## Mean nearest-neighbour distance of NbReMo2S8 (P-6m2) as a function of biaxial strain in the (0001) plane

The question is this. At what biaxial strain in the (0001) plane does the mean nearest-neighbour distance of NbReMo2S8 (P-6m2) reach 2.409 Å, within 0.001 Å? We answer it with PBE+D3(BJ) calculations in VASP. We can only run the calculations at -1.6, -0.8, 0, +0.8 and +1.6 %.

A first calculation at +1.6 % gives 2.422 Å. The result so far is too high. Physics gives a guide here: stretching a crystal usually moves its atoms apart. Following it, we choose +0.8 % and obtain 2.417 Å. Fit a straight line to the last two points. It meets the target at about -0.48 %. So the next run is at -0.8 %, the nearest setting, and gives 2.409 Å. That is close enough to 2.409 Å. The search stops after three runs.